Target density for SrTiO3 (cubic perovskite): scan of strain along [111] under uniaxial stress

Sought: the strain along [111] under uniaxial stress at which SrTiO3 (cubic perovskite) has a density of 5.28 g/cm³, within 0.01 g/cm³. Calculations with LDA in Quantum ESPRESSO 7.5. Of all settings, only -1.2, 0, +1.2 and +2.4 % can be used for runs.

The first run, at 0 %, gives 5.31 g/cm³. It is known that stretching a crystal usually lowers its density. With the value too high, this favours +2.4 %, which gives 5.24 g/cm³. A straight line through the last two results points to about +1.0 %. The nearest setting, +1.2 %, gives 5.28 g/cm³. The search is complete after three runs, as this result lies within tolerance.